At which shear strain between [001] and [110] does the minimum direct gap of ZnS (zinc blende) reach 3.312 eV, within 0.008 eV? This section answers the question with G0W0@PBE calculations in VASP. The structures used here come from an earlier relaxation with PBEsol, not with the method of the present calculations. The set of allowed settings is limited to 0, +1.2, +2.4 and +3.6 %.

The first run, at 0 %, gives 3.372 eV.
The first run was made at an extreme setting, and the result was above the target. This leaves settings on one side only. We therefore try +1.2 % next and obtain 3.337 eV.
From the last two runs, a linear estimate gives about +2.1 %. The run at +2.4 %, the nearest setting available, yields 3.296 eV.
Since +1.2 % and +2.4 % are neighbours and their results bracket 3.312 eV without either being close enough, no setting satisfies the tolerance. We report +2.4 % as the closest, with 3.296 eV, and note that linear interpolation gives about +1.9 % for the target.